This section asks one question. What share of Zr replaced by Hf gives La4Zr3O12 (R-3) a density of 6.9 g/cm³, within 0.1 g/cm³? Runs with MACE-MPA-0 in MACE settle it. The available settings are 0, 33.3, 66.7 and 100 %. No others can be used.

The search begins at 66.7 %, with a result of 7.5 g/cm³.

This value is too high. With only one run, the direction is open. A second run at 0 % gives 6.3 g/cm³.

The last two runs define a straight line. It meets the target near 33 %. The nearest setting we can use is 33.3 %, which gives 6.9 g/cm³.

The value falls within the tolerance. The search took three runs in all.